For Co3Ni5 (P2/m), the share of Ni replaced by Cu is sought at which the transverse speed of sound equals 2.89 km/s to within 0.02 km/s. The runs were made in LAMMPS with EAM. Only the settings 0, 20, 60, 80 and 100 % are available for the runs.

A first run was made at 100 %, giving 2.57 km/s. Since the first run, at an extreme setting, gave a value that was too low, the settings on one side only are left. The next run is made with 80 %, giving 2.69 km/s.

Drawing a straight line through the last two results gives about 47 % for the target. At 60 %, the nearest setting available, 2.78 km/s was found. A linear estimate from the last two runs places the target near 36 %. The closest available setting is 20 %, where 2.90 km/s was obtained. The result lies within the tolerance of the target, and no further runs are made. In total, four runs were required.

For reference, the runs are tabulated below in the sequence in which they were performed.

```
share replaced (%),transverse speed of sound (km/s)
100,2.57
80,2.69
60,2.78
20,2.90
```